### Screening of crystals that contain germanium for shear modulus

Which of 12 crystals that contain germanium has a shear modulus of 63.85 GPa, within 3.00 GPa? To answer this, the shear modulus is calculated for one candidate at a time with GFN1-xTB in tblite 0.8.0.

Each candidate's volume per atom, from earlier calculations, appears in the table below.

```
candidate,structure,volume per atom (Å³)
GeC,P6_3mc,12.4
Ge9Pb,Imm2,25.7
Si7Ge3,R3m,22.6
Si14GeSn,P-4m2,22.6
Si4Ge2PbC3,I-4m2,16.3
NbSi3Ge3C,R3m,18.8
Si4Ge6SnPb,Cm,25.0
Si14GeSn,Amm2,22.6
SiGe3C4,Pm-3m,10.2
Si4Ge3Sn,P-43m,24.0
Ge4SnC3,P3m1,16.0
Si5Ge2Sn2C,Cm,21.2
```

Earlier results for crystals that contain germanium show that those with a larger volume per atom mostly have a lower shear modulus, and this guides the choice.

First in line is Si14GeSn (P-4m2). Its calculated shear modulus is 41.60 GPa.

Too low a result leads to Si5Ge2Sn2C, a candidate with a smaller volume per atom (21.2 Å³). The calculation gives 35.98 GPa.

Contrary to the rule of thumb, Si5Ge2Sn2C gives a value further from the target, which shows that the volume per atom is not the only factor. Further candidates are calculated. A smaller volume per atom is needed after this low result, and Si4Ge2PbC3, at 16.3 Å³, is calculated next, giving 65.14 GPa.

With this value inside the tolerance, the search is complete after three runs.